### Finding the biaxial strain in the (0001) plane that gives Ga7InSe7S (P3m1) a chosen band gap

For Ga7InSe7S (P3m1), the task is to locate the biaxial strain in the (0001) plane that gives a band gap of 0.91 eV, with a tolerance of 0.03 eV. The runs are done with r2SCAN+D3(BJ) in GPAW 26.7.0. We cannot choose the setting freely, because runs are possible only at 0, +1, +2 and +3 %.

The search begins at +1 %, where the value is 1.13 eV. The result is too high, but from one point we cannot yet see the direction. A second run at 0 % gives 1.36 eV. From a straight line through the two latest points, the target should lie near +2.0 %. The closest setting available, +2 %, yields 0.91 eV. With 0.91 eV at +2 %, the target of 0.91 eV is met, and the search ends after three runs.